The task is to pick, from 8 sheets that contain hydrogen, a crystal whose ionisation energy is 5.325 eV, within 0.100 eV. The ionisation energy is computed with r2SCAN+rVV10 in VASP 6.6.1, one candidate after another. Earlier calculations give the band gap for every candidate, listed below.

| candidate | form | band gap (eV) |
|---|---|---|
| GeH | single layer | 1.57 |
| FeH2O2 | 2 layers | 0.21 |
| MgH2O2 | 4 layers | 4.03 |
| SiH | 2 layers | 2.36 |
| CdH2O2 | 4 layers | 2.34 |
| SnPHO3 | single layer | 4.44 |
| CrH2O2 | single layer | 1.08 |
| NiH2O2 | 3 layers | 1.95 |

Earlier results show that, for sheets that contain hydrogen, those with a larger band gap mostly have a higher ionisation energy. The choice of candidates follows this.

1. For the first calculation I took CdH2O2. The result is 4.481 eV.
2. That falls short, so the next candidate is SiH, with a larger band gap of 2.36 eV. Its result is 5.294 eV.

With this result the crystal counts as a match for 5.325 eV, and no further candidates need to be checked.